**Adjustment of the volume per atom of Ni3PtSi3Ge (Pm) by variation of pressure**

The target is a volume per atom of 13.023 Å³ ± 0.030 Å³ for Ni3PtSi3Ge (Pm). The pressure is varied, and each setting is evaluated with PBE in CP2K. The runs are restricted to the settings 0, 3, 6 and 9 GPa.

The first run, at 0 GPa, gave 13.473 Å³. It is known that pressure lowers the volume per atom. Because the current value is too high, 3 GPa was chosen next, and it yielded 13.228 Å³.

From a straight line through the last two points, the target is expected at approximately 5.5 GPa, so the nearest available setting, 6 GPa, was used next, giving 13.007 Å³. With this result inside the tolerance, the search was concluded after three runs.

The sequence of runs is reproduced in the table that follows.

```json
[
  {"pressure (GPa)": 0, "volume per atom (Å³)": 13.473},
  {"pressure (GPa)": 3, "volume per atom (Å³)": 13.228},
  {"pressure (GPa)": 6, "volume per atom (Å³)": 13.007}
]
```